**Setting the pressure to reach a wanted lattice parameter c for SiGe7 (Cm)**

In this exercise we ask at which pressure the lattice parameter c of SiGe7 (Cm) reaches 6.89 Å, within 0.01 Å. We answer it with Tersoff calculations in LAMMPS 22 Jul 2025. Keep in mind that results can be obtained for 0, 1, 2 and 4 GPa only, so those are the settings we can check.

Our first try is at 2 GPa, and it comes out at 6.84 Å. With the result too low, we use a piece of physics: pressure usually shortens the lattice parameters. That puts the next setting at 1 GPa, and the calculation gives 6.86 Å. A straight line through the last two runs reaches the target at about -0.5 GPa. The nearest available setting is 0 GPa, and it gives 6.89 Å. We are within the tolerance now, and the search stops.